This search covers 16 crystals of space group Cm. The aim is a formation energy of -0.8973 eV/atom, within 0.1000 eV/atom, calculated with SevenNet-0+D3(BJ) in SevenNet, one crystal after another. Earlier calculations give the volume per atom for each candidate, listed in the table below.

```
candidate      volume per atom (Å³)
YSc4InN6                      11.99
Sc2Sb2Te3Se3                  27.47
Al2GaTl3TeSe5                 28.45
Al2In4AsPN4                   17.28
BiSbTe3                       32.45
Mg2ZrTi3O10                   12.02
YSc4GaN6                      11.57
ZnBe5O6                        7.63
TaNbAl2O8                     11.97
YSc4AlN6                      11.33
Al2Ga2SbAs3                   24.10
Li3PSeS3                      19.26
SrHfTa2O8                     13.91
ZrTi3O8                       12.36
ScGaO3                        11.36
Al4SbAs3                      24.09
```

For crystals of space group Cm, earlier results link a larger volume per atom to a higher formation energy in most cases. That guides which candidate comes next.

1. We start with BiSbTe3 and get -0.1988 eV/atom.
2. The result lies above the target. Next is Al2GaTl3TeSe5, whose volume per atom is smaller (28.45 Å³), and it yields -0.4168 eV/atom.
3. Linear estimate: a volume per atom of about 19.63 Å³. Nearest remaining candidate: Li3PSeS3 (19.26 Å³). Result: -0.9608 eV/atom.

That matches -0.8973 eV/atom, and the search ends with this crystal after three runs.